Among 14 crystals of space group Imm2, we look for one whose minimum optical phonon frequency comes to 103 cm⁻¹, allowing 5 cm⁻¹ either way. We calculate the minimum optical phonon frequency with PET-OMat-S in UPET, one crystal at a time. Here are the candidates together with their bulk moduli, taken from earlier calculations.

| candidate | bulk modulus (GPa) |
|---|---|
| AlIn2As2N | 72.56 |
| CoNiCu | 179.77 |
| MnZnCdSe3 | 48.95 |
| Co3NiCu | 181.83 |
| In3SbP2 | 48.59 |
| Eu2MnCrBi4 | 32.78 |
| CoNiPt | 171.55 |
| Al4GaAs5 | 65.21 |
| Hf3VN4 | 261.64 |
| VNiPd | 189.95 |
| Si2Ge3Sn | 60.37 |
| BeHg2Te3 | 38.88 |
| CrOsW2O12 | 145.39 |
| Cu2GeTeS2 | 63.51 |

When we choose among the candidates, a pattern from earlier results helps. In crystals of space group Imm2, those with a higher bulk modulus mostly also have a higher minimum optical phonon frequency.

First we take In3SbP2, for which the minimum optical phonon frequency is 49 cm⁻¹. Since the value is too low, a crystal with a higher bulk modulus is chosen next. This is CrOsW2O12, with 145.39 GPa, and it gives 35 cm⁻¹. The result for CrOsW2O12 moved away from the target, against the rule of thumb. So the bulk modulus is not all that matters here. We continue the search. Since the value is too low, a crystal with a higher bulk modulus is chosen next. This is Hf3VN4, with 261.64 GPa, and it gives 104 cm⁻¹. Hf3VN4 meets the target with 104 cm⁻¹. The search took three runs.